The aim is to find the share of O replaced by P that brings the density of states near the Fermi level of SrCuO2 (Cmcm) to 0.19 states/eV per atom, within a tolerance of 0.01 states/eV per atom. The calculations are carried out with PBE in VASP. The accessible settings are limited to 0, 6.25, 12.5 and 25 %, and the answer is therefore confined to these values.

A first calculation was made at 25 %. It gave 0.28 states/eV per atom. Because the first run was made at the extreme setting and its result was too high, the search can proceed in one direction only. The run at 6.25 % followed and gave 0.24 states/eV per atom. The direction was correct but the step too small. Continuing to 0 % gave 0.19 states/eV per atom. This result falls within the accepted tolerance around the target of 0.19 states/eV per atom. No further setting was tested.